Here is how I found the strain along a shortest lattice vector under uniaxial stress at which W2SeS3 (single layer) has a mean nearest-neighbour distance of 2.434 Å, to within 0.001 Å. All runs were done with PBE in GPAW 26.7.0. Runs are possible only at 0, +1, +2 and +4 %, so that is the set of settings to choose from.

To begin with I tried 0 %, which gave 2.438 Å. With the first run at the very end of the range and its value too high, there was just one direction left to go. +1 % came next and gave 2.437 Å.

The last two runs, joined by a straight line, point to about +4.0 %. I ran the nearest setting available, +4 %, which came out at 2.428 Å. Drawing a straight line through the last two results puts the target at roughly +2.0 %. The closest setting I could use was +2 %, and there the result was 2.434 Å. Since this lies within the tolerance, the search was complete after four runs.